Which of 12 crystals that contain molybdenum has a density of 12.066 g/cm³, within 0.300 g/cm³? The density is calculated for one candidate at a time with PBEsol in Quantum ESPRESSO. The candidates are listed below together with their mean atomic mass, which does not need to be calculated.

| candidate | mean atomic mass (u) |
|---|---|
| NaMo2O4 (I4_1/amd) | 39.8 |
| TaWMoP3 (Amm2) | 92.3 |
| Ti2MoSi6 (C222) | 40.0 |
| CuPtMo6 (Pm-3) | 104.3 |
| W2Mo (I4/mmm) | 154.5 |
| BaMoS3 (P6_3/mmc) | 65.9 |
| NbMo3 (Cu3Au type) | 95.2 |
| VMoC2 (R-3m) | 42.7 |
| ZrHf2MoN4 (P3m1) | 75.0 |
| NbWMo2 (Cmmm) | 117.2 |
| Re3MoO12 (P4/mmm) | 52.9 |
| ZrNbMoN3 (P2_1/m) | 53.7 |

Previous results for crystals that contain molybdenum point to a common trend, in which candidates with a higher mean atomic mass mostly have a higher density. This trend is used to pick the next candidate.

Starting with ZrNbMoN3, the calculated density is 8.429 g/cm³. The result is below the target. The search therefore moves to a crystal with a higher mean atomic mass, TaWMoP3 (92.3 u), which gives 10.497 g/cm³. By a straight line through the two latest results, the target lies near a mean atomic mass of 121.6 u. So next is NbWMo2, at 117.2 u: 12.264 g/cm³. This crystal is the one that was looked for, so the search ends here.